Searching over biaxial strain in the (0001) plane for a target volume per atom in SiGe4Sn3 (R3)

Our question: at what biaxial strain in the (0001) plane does the volume per atom of SiGe4Sn3 (R3) reach 25.2 Å³, within 0.1 Å³? We answer it with PBE calculations in CP2K. We can only run the calculation at a fixed set of settings. These are -1, 0, +1 and +2 %.

The first run is at +1 %. It gives 26.0 Å³.

We are too high at the moment. Recall that stretching a crystal usually gives it more volume. This points us to 0 %, which gives 25.6 Å³.

Draw a straight line through the last two runs. It reaches the target at about -1.0 %. The nearest available setting is -1 %. It gives 25.3 Å³.

That is within the tolerance, so the search ends.